At which pressure does the density of MgPbTeSe (P3m1) reach 5.89 g/cm³, within 0.03 g/cm³? Calculations with LDA in CP2K answer this. We can run at 0, 1.5, 3 and 4.5 GPa and at no other setting.

A first calculation at 0 GPa yields 5.45 g/cm³. The value so far is too low. Since pressure raises the density, the next setting is 1.5 GPa, which gives 5.69 g/cm³. A linear estimate from the last two runs puts the target at about 2.7 GPa, so we run the closest setting, 3 GPa, and get 5.91 g/cm³. That matches 5.89 g/cm³ within tolerance, so the search stops here, after three runs.